Among 9 crystals of space group P3m1 that contain oxygen, one is sought whose static permittivity is 17.4, within 0.4. Each candidate is calculated in turn, using LDA in VASP 6.6.1.

The table below lists the minimum direct gap of each candidate. These values come from earlier calculations.

```
candidate,minimum direct gap (eV)
LuYO3,4.627
LaLuO3,4.409
CaZnO2,1.690
YScO3,4.072
YAlO3,3.264
Mg3ZnO4,2.176
LaScO3,3.812
CaZrO3,3.619
LaYO3,4.282
```

Earlier work on crystals of space group P3m1 that contain oxygen gives a rule. A larger minimum direct gap mostly means a higher static permittivity. The search follows this rule.

The first candidate is YScO3. Its static permittivity comes out as 20.0. The value is too high. So the search moves to a smaller minimum direct gap. The next candidate is CaZrO3 (3.619 eV), which gives 17.7. This is the crystal that was looked for. The search ends here.